We are given 11 crystals that contain selenium and wish to find one whose density lies within 0.1 g/cm³ of 5.9 g/cm³. The density is computed for a single candidate at a time, with PBE in VASP 6.6.1. The table lists the candidates together with their mean atomic masses, which are already known.

```
candidate           mean atomic mass (u)
Mg2GeSe3 (P-3m1)                      60
Ni2SeS (P-6m2)                        57
Cd4Te2SeS (P2/m)                     102
Cd3Se2S (I-4m2)                       88
Zn4PbSe5 (I4/mmm)                     86
Bi8Se3S (P3m1)                       162
Sn2Pb2TeSe3 (Pmmm)                   127
Be3Cd3Se5S (P3m1)                     66
Mg3SnPb2Se6 (C2/m)                    90
Hf2TiVSe8 (Pm)                        91
Cd3CoSeS3 (Amm2)                      71
```

Earlier results for crystals that contain selenium show that those with a higher mean atomic mass mostly have a higher density. We use this to guide the choice.

Starting with Bi8Se3S, the calculation gives 8.5 g/cm³. To bring the value down, we move to Mg3SnPb2Se6, whose mean atomic mass of 90 u is lower. Its result is 5.9 g/cm³. This crystal is therefore the one we wanted, found after two runs.